## Which of the crystals of space group Pmn2_1 has the formation energy we want

Here we have 13 crystals of space group Pmn2_1, and we want the one whose formation energy is 0.195 eV/atom, give or take 0.040 eV/atom. The formation energy of each candidate gets calculated with PBE in the unnamed plane-wave code, one after the other. Here is the mean atomic mass of each candidate, which is already known:

```
candidate	mean atomic mass (u)
GaAlSb2	85
AlCuS2	39
GaAlAs2	62
NiPdSiGe	66
NiPdGe2	78
GaAlN2	31
AlCoCuAs	56
GaCoCuAs	67
GaAlP2	40
SrSn2PbO6	63
GaCoAgSb	90
WBiP	141
FeAgSnSb	101
```

Earlier results for crystals of space group Pmn2_1 show that those with a higher mean atomic mass mostly have a higher formation energy, so we use that to choose.

1. Starting with NiPdSiGe, we get a formation energy of -0.401 eV/atom.
2. Below the target. Next is FeAgSnSb, whose mean atomic mass is higher at 101 u, giving 0.209 eV/atom.

That matches 0.195 eV/atom, so the search ends here after two runs.